## Selection of a crystal by change in volume per atom from iodine-doped crystals that contain sulfur

Which of 8 iodine-doped crystals that contain sulfur has a change in volume per atom of 3.3 %, within 0.1 %? We calculated the change in volume per atom with SevenNet-l3i5+D3(BJ) in SevenNet, one candidate at a time. For each candidate, the distance to the site's neighbours is already available from earlier calculations and is given in the table below.

```
candidate   crystal structure                     defect  mean distance to neighbours (Å)
PtSn3Se2S6                 Cm  I-doped, cell of 24 atoms                             2.94
Hf2Se3S                  P3m1  I-doped, cell of 24 atoms                             2.93
WS2                  P6_3/mmc  I-doped, cell of 24 atoms                             2.71
Mo4Te4Se3S               P3m1  I-doped, cell of 36 atoms                             2.73
Ga3InS4                  P3m1  I-doped, cell of 32 atoms                             2.91
Ga3InSeS3                P3m1  I-doped, cell of 32 atoms                             2.75
Sn4Se3S5                   Pm  I-doped, cell of 24 atoms                             3.04
Mo2Se3S                  P3m1  I-doped, cell of 36 atoms                             2.70
```

Earlier results for iodine-doped crystals that contain sulfur show that those with a larger distance to the site's neighbours mostly have a larger change in volume per atom. This trend was used to guide the choice among the candidates. The calculation for I-doped Ga3InSeS3, taken first, gives 1.9 %. The value lies below the target. The next candidate, I-doped Hf2Se3S, has a larger distance to the site's neighbours of 2.93 Å and gives 3.4 %. As this value matches the target within the tolerance, the search ends with this crystal, after two runs in total.